I looked for the share of Ga replaced by Al at which Ga4AsP3 (Amm2) has a volume per atom of 20.689 Å³, within 0.020 Å³. The runs used PBEsol in VASP. The calculations can only be done at 0, 25, 50, 75 and 100 %, so those are the values to pick from.

At 100 %, the result was 21.054 Å³. My first run was at an end of the range. The value came out too high. That leaves settings on one side only, so I moved to 75 %. It gives 20.980 Å³. Still short of the target, though the direction was right. I tried 50 % next. The result was 20.890 Å³. Right direction, not far enough. I moved on to 25 %, and got 20.800 Å³. The step helped but fell short. So I went further, to 0 %. That gave 20.693 Å³. This lies within the tolerance of the target. The search took five runs.